# Search among crystals of three elements for a target longitudinal speed of sound

Among 12 crystals of three elements, the search looks for a longitudinal speed of sound of 9.6 km/s, allowing 0.3 km/s. Each candidate is calculated separately with PBE in the unnamed plane-wave code.

Candidates, with their mean atomic mass as already known:

```json
[
  {"candidate": "ZnGaCu2", "structure": "P4/mmm", "mean atomic mass (u)": 65.5},
  {"candidate": "RbGaF4", "structure": "I-4m2", "mean atomic mass (u)": 38.5},
  {"candidate": "SrClF", "structure": "P4/nmm", "mean atomic mass (u)": 47.4},
  {"candidate": "Be3CoO4", "structure": "I-42m", "mean atomic mass (u)": 18.7},
  {"candidate": "Sc4AlN5", "structure": "R-3m", "mean atomic mass (u)": 27.7},
  {"candidate": "InAu7O4", "structure": "C2/m", "mean atomic mass (u)": 129.8},
  {"candidate": "SrCa2F6", "structure": "I4/mmm", "mean atomic mass (u)": 31.3},
  {"candidate": "InHO2", "structure": "Pmn2_1", "mean atomic mass (u)": 37.0},
  {"candidate": "ZnCdSe2", "structure": "R3m", "mean atomic mass (u)": 83.9},
  {"candidate": "InNi2Ag", "structure": "P4/mmm", "mean atomic mass (u)": 85.0},
  {"candidate": "Fe4Co3Ni", "structure": "I4/mmm", "mean atomic mass (u)": 57.4},
  {"candidate": "Ca2SnO4", "structure": "Pbam", "mean atomic mass (u)": 37.6}
]
```

The search is guided by earlier results for crystals of three elements, in which a higher mean atomic mass mostly came with a lower longitudinal speed of sound. The search starts with InHO2, which gives 5.7 km/s. This is too low, so the next candidate has a lower mean atomic mass: Sc4AlN5, with 27.7 u. It gives 9.7 km/s. The search ends with this crystal.